# Adjusting the band gap of AlP (zinc blende) by varying the shear strain between [110] and [001]

Here the aim is to adjust the shear strain between [110] and [001] until the band gap of AlP (zinc blende) comes within 0.010 eV of 1.744 eV. Each run is a calculation with r2SCAN+D3(BJ)-ATM in the unnamed code. The available settings are limited to 0, +1.5, +3 and +4.5 %, and the answer must be sought among these.

To begin with, we try 0 %, and the result is 1.909 eV. Since the first run sat at the edge of the available settings and its value was too high, the remaining settings all lie on one side. Of these, +1.5 % is tried next and gives 1.836 eV. The last two runs define a straight line, which crosses the target at approximately +3.4 %. At the nearest available setting, +3 %, we obtain 1.749 eV. This lies within the tolerance, and we stop the search at this point.